### Finding the pressure that gives Zn3TeC (Pmmm) the wanted lattice parameter a

I want to find the pressure at which Zn3TeC (Pmmm) has a lattice parameter a of 3.2949 Å, to within 0.0100 Å. The runs use LDA in VASP 6.6.1. The calculations can be set up at 0, 4, 8 and 16 GPa, and at no other settings.

Starting at 0 GPa, the calculation gives 3.3584 Å. The value so far is too high. Since pressure usually shortens the lattice parameters, the next run moves to 4 GPa, which gives 3.2965 Å. This lies within the tolerance of the target, so the search ends here.